Question: which biaxial strain in the (001) plane brings the density of states near the Fermi level of AlFeCu3Pd3 (P-4m2) to 0.65 states/eV per atom, within 0.01 states/eV per atom? Method: PBEsol in GPAW. No setting other than 0, +0.8, +1.6 and +2.4 % is open for a run.

The first calculation is done at +2.4 %. It gives 0.68 states/eV per atom. The first run sat at the edge of the available settings. It came out too high. Settings on only one side are left to try. The run with +1.6 % gives 0.65 states/eV per atom. That is within the allowed distance from 0.65 states/eV per atom. The search is complete.